The pressure that gives Zn4TeSe3 (P-43m) a chosen minimum direct gap

At which pressure does the minimum direct gap of Zn4TeSe3 (P-43m) reach 1.21 eV? A deviation of 0.02 eV is allowed. The runs use PBEsol+D3 in GPAW. The geometries were not relaxed in this step. They had been relaxed with PBE before. The settings at which a calculation may be performed are restricted to 0, 2, 4 and 8 GPa.

Start at 0 GPa. The result is 0.88 eV. An end setting was tried first, and the value was too low. The remaining settings all lie on one side of it. Next comes 4 GPa, which gives 1.08 eV.

A linear estimate puts the target near 6.6 GPa. The nearest setting available is 8 GPa. There the result is 1.22 eV. This result is within the tolerance. In total the search used three runs.